# Protocol: the thickness of a film with (100) faces needed for a target density of states near the Fermi level of WSi2 (I4/mmm)

At which thickness of a film with (100) faces does the density of states near the Fermi level of WSi2 (I4/mmm) come to 0.593 states/eV per atom, within 0.020 states/eV per atom? I settle this with PBE calculations in FLEUR. The set of settings I can compute is fixed to 4.8, 6.5, 8.1 and 9.7 Å, and no other setting can be checked.

I start at 9.7 Å. The result is 0.526 states/eV per atom. 6.5 Å is my second choice: the first run sat at one end of the available settings and returned a value that was too low, so the remaining options all lie on one side. The run with 6.5 Å gives 0.708 states/eV per atom. The results at 6.5 Å and 9.7 Å bracket the target. Next I take 8.1 Å, between the two, with a result of 0.580 states/eV per atom. With this the target is met, and I close the search after three runs.